Among 8 crystals of space group P-4m2 that contain germanium, which one has a minimum direct gap close to 0.9 eV? We accept anything within 0.1 eV. Each run is a WC calculation in FLEUR MaX-R8.1. One point on the geometry. The structures come from an earlier relaxation with PBEsol. We do know the mean atomic mass of every candidate. The table lists it:

```json
[
  {"candidate": "HfGeO4", "mean atomic mass (u)": 52.52},
  {"candidate": "GeSiC2", "mean atomic mass (u)": 31.18},
  {"candidate": "ZrGeO4", "mean atomic mass (u)": 37.98},
  {"candidate": "Hf3GeO8", "mean atomic mass (u)": 61.34},
  {"candidate": "GeSnC2", "mean atomic mass (u)": 53.84},
  {"candidate": "GePbC2", "mean atomic mass (u)": 75.96},
  {"candidate": "SiGe3", "mean atomic mass (u)": 61.49},
  {"candidate": "Si3Ge", "mean atomic mass (u)": 39.22}
]
```

We can lean on earlier results for crystals of space group P-4m2 that contain germanium. In those, the minimum direct gap is mostly smaller where the mean atomic mass is higher. So we pick candidates with that in mind.

Take Hf3GeO8 first. It gives 1.2 eV.

The value is above the target. Next comes a crystal with a higher mean atomic mass: GePbC2, at 75.96 u. Its result is 0.4 eV.

Fit a line through the two latest results. It suggests a mean atomic mass of roughly 66.82 u. Among the rest, SiGe3 is closest with 61.49 u. That gives 0.5 eV.

Look at the window first. By our rule and the results, the mean atomic mass we want sits between 61.34 u and 61.49 u. Now look at what is left to try. Nothing untried lands between those two values. The nearest result came from Hf3GeO8, with 1.2 eV.